# Pressure and the lattice parameter c of SiSn (wurtzite)

Calculations with GFN1-xTB in tblite are used to locate the pressure at which the lattice parameter c of SiSn (wurtzite) equals 6.986 Å to within 0.006 Å. Runs are available only at 0, 1, 2 and 4 GPa.

A first calculation at 0 GPa yields 7.063 Å.

The result so far is too high. Since pressure usually shortens the lattice parameters, the next run uses 2 GPa, which gives 6.989 Å. This is within the tolerance, and the search ends.